Using VASP 6.6.1 with PBEsol, candidates among 10 crystals that contain caesium are calculated one by one until one has a volume per atom of 37.76 Å³, within 1.00 Å³. The mean atomic mass, already known, is listed for each candidate:

| candidate | structure | mean atomic mass (u) |
|---|---|---|
| Cs2NaF3 | P-3m1 | 57.6 |
| Cs2TeI3Cl3 | Fmm2 | 97.8 |
| CsRb | CsCl type | 109.2 |
| Cs2SeCl6 | Fm-3m | 61.9 |
| Cs2Se3 | Cmc2_1 | 100.5 |
| Cs4Pb4BrCl11 | Pm | 91.5 |
| Cs3KP2O6F2 | Pmn2_1 | 45.3 |
| Cs2NaI3 | P-3m1 | 111.6 |
| Cs2PdI6 | I4/mmm | 126.0 |
| Cs2SnBr3Cl3 | R3m | 81.2 |

Choice of candidate uses a trend from earlier results: among crystals that contain caesium, those with a higher mean atomic mass mostly have a larger volume per atom. Beginning with Cs2NaF3 gives 21.30 Å³. To bring the value up, Cs2SnBr3Cl3 is chosen (mean atomic mass 81.2 u, higher). Result: 33.15 Å³. On a linear estimate, the required mean atomic mass is about 90.4 u. The nearest remaining crystal, Cs4Pb4BrCl11 with 91.5 u, gives 32.83 Å³. The result for Cs4Pb4BrCl11 moved away from the target, against the rule of thumb. So the mean atomic mass is not all that counts. To bring the value up, Cs2TeI3Cl3 is chosen (mean atomic mass 97.8 u, higher). Result: 38.46 Å³. That matches. Search done after four runs.